Searching films that contain tungsten for a given surface energy

I look for a surface energy of 0.6 J/m², within 0.1 J/m², among 10 films that contain tungsten. The calculations are done with PET-OMat-S in UPET, one crystal at a time.

Here is the mean nearest-neighbour distance of each candidate, as found in earlier calculations.

| candidate | crystal structure | film | mean nearest-neighbour distance (Å) |
|---|---|---|---|
| Nb2WMo2(0001) | R-3m | 13.8 Å | 2.696 |
| HfWO4(101) | P4/mmm | 8.7 Å | 2.163 |
| ScWO4(010) | Cmmm | 6.9 Å | 1.985 |
| TiWSi4(110) | F222 | 6.1 Å | 2.448 |
| WSiC2(11-20) | P3m1 | 4.7 Å | 1.877 |
| WPbO4(001) | I4_1/a | 6.1 Å | 1.941 |
| Nb2WCN2(010) | Amm2 | 17.7 Å | 2.188 |
| WMoC(010) | P2_12_12 | 10.5 Å | 2.088 |
| WP2(010) | Cmc2_1 | 22.3 Å | 2.281 |
| W2SiGe(11-20) | P-6m2 | 9.4 Å | 2.525 |

Within films that contain tungsten, earlier results point to a trend: the mean nearest-neighbour distance and the surface energy mostly increase together. I choose the next candidate with this in mind.

To begin, I calculate TiWSi4(110) and obtain a surface energy of 2.4 J/m². Since the value lies above the target, I choose a crystal with a smaller mean nearest-neighbour distance. This is WPbO4(001) (1.941 Å), which gives 0.2 J/m². From a linear estimate based on the last two results, the target should lie near a mean nearest-neighbour distance of 2.033 Å. The closest remaining candidate is ScWO4(010) (1.985 Å). It gives 0.6 J/m². That is within the tolerance, so this is the crystal I was looking for.